Here the strain along [001] under uniaxial stress is varied until the minimum direct gap of LiZnPO4 (I-4) comes to 5.17 eV, allowing 0.01 eV either way. Each run is a PBE calculation in CP2K 2026.2. All structures used here come from an earlier relaxation with PBEsol. The set of settings is fixed at -2, -1, 0, +1 and +2 %, and runs outside that set are not possible.

I started at 0 %, which gives 5.22 eV. That is too high, and from one run alone it is not clear which way to go, so a second run is made at -2 %. It gives 5.26 eV.

The linear estimate from the last two runs is about +2.5 %. The nearest setting I can use is +2 %, and it gives 5.17 eV. This result is close enough to 5.17 eV, and the search ends after three runs.